This part of the data set records a search for the biaxial strain in the (001) plane that brings the volume per atom of Si (diamond) to 19.522 Å³, to within 0.030 Å³, using calculations with modified Tersoff in LAMMPS. Runs can be carried out at -2.25, -1.5, -0.75 and 0 % and at no other settings.

Starting at -1.5 %, the value obtained is 19.697 Å³. The result up to here was too high. Given that stretching a crystal usually gives it more volume, the appropriate next setting was -2.25 %, and it gave 19.539 Å³. That result lies close enough to the target of 19.522 Å³, and no further runs were needed.